# Screening of films with (110) faces for a target electron affinity

HSE06@PBE calculations in GPAW are used to identify, among 11 films with (110) faces, a crystal whose electron affinity equals 3.0 eV within 0.1 eV. One candidate is calculated at a time. Structural relaxation was performed separately, using PBE, before the properties were computed.

The band gap of each candidate, as known from earlier calculations, is listed in the following table.

| candidate | crystal structure | film | band gap (eV) |
|---|---|---|---|
| NbNO(110) | I4_1md | 7.0 Å | 3.33 |
| NaLaO2(110) | – | 8 Å, La at the surface | 2.99 |
| In2Ge2O7(110) | C2/m | 5.3 Å | 3.22 |
| SiSnC2(110) | I-42d | 10.1 Å | 1.22 |
| LiAgF2(110) | I-42d | 3.7 Å | 4.54 |
| InAgS2(110) | I-42d | 4.2 Å | 2.98 |
| LaOF(110) | half-Heusler | 4.1 Å | 5.53 |
| BaPbCl4(110) | – | 10 Å, Pb at the surface | 4.81 |
| CdS(110) | zinc blende | 16.8 Å | 2.18 |
| GaInN2(110) | I-42d | 6.8 Å | 1.60 |
| Cd3TeSe2(110) | – | 13 Å, Te at the surface | 1.54 |

Among films with (110) faces, a smaller electron affinity has mostly been found together with a larger band gap in earlier work. The selection is guided accordingly.

1. The search begins with InAgS2(110), for which an electron affinity of 3.9 eV is calculated.
2. A larger band gap is sought next because the value is too high, and NbNO(110), with a band gap of 3.33 eV, gives 3.8 eV.
3. The result lies above the target, and the next candidate is therefore LiAgF2(110), whose band gap is larger at 4.54 eV. A value of 3.2 eV is obtained.
4. Taking a straight line through the preceding two results, a band gap near 4.94 eV is predicted. Among the remaining crystals, BaPbCl4(110) (4.81 eV) is nearest and yields 3.0 eV.

The search ends with BaPbCl4(110), whose value of 3.0 eV lies within the tolerance. Four runs were performed in total.